# Search over biaxial strain in the (001) plane for a set minimum direct gap in Mo4Se3S5 (Pm)

PBE+D3(BJ) calculations in VASP 6.6.1 are used to find the biaxial strain in the (001) plane that gives Mo4Se3S5 (Pm) a minimum direct gap of 1.236 eV. A result within 0.003 eV counts as a match. Runs are available only at -1.6, -0.8, 0, +0.8 and +1.6 %.

The search starts at 0 %. The result there is 1.199 eV. The value lies below the target. A second point is needed. At -1.6 %, the result is 1.104 eV.

The last two points, joined by a straight line, meet the target at about +0.62 %. The closest setting on offer is +0.8 %. There the value is 1.234 eV. This lies close enough to the target of 1.236 eV. The search stops after three runs.

The following table collects the runs discussed above, from first to last.

<table>
<tr><th>strain (%)</th><th>minimum direct gap (eV)</th></tr>
<tr><td>0</td><td>1.199</td></tr>
<tr><td>-1.6</td><td>1.104</td></tr>
<tr><td>0.8</td><td>1.234</td></tr>
</table>